### Choosing the strain along [11-20] under uniaxial stress that gives Ag2O (CdI2 type) a target uniaxial stress

We search for the strain along [11-20] under uniaxial stress that gives Ag2O (CdI2 type) a uniaxial stress of −0.9 GPa within 0.1 GPa. The uniaxial stress is calculated with PBE+D4 in the unnamed code. Only the settings -2, -1, +1 and +2 % are available for calculation.

The search starts at −1 %, which gives −0.5 GPa. The search has so far given a value that is too high. We used the fact that more stretching needs more tensile stress to choose the next setting. That setting is −2 %. The result is −1.1 GPa. No available setting meets the target of −0.9 GPa within the tolerance. The target falls between the results for −2 % and −1 %, which are adjacent settings. Of these two, −2 % comes closest, with −1.1 GPa. Linear interpolation places the target at about −1.7 %.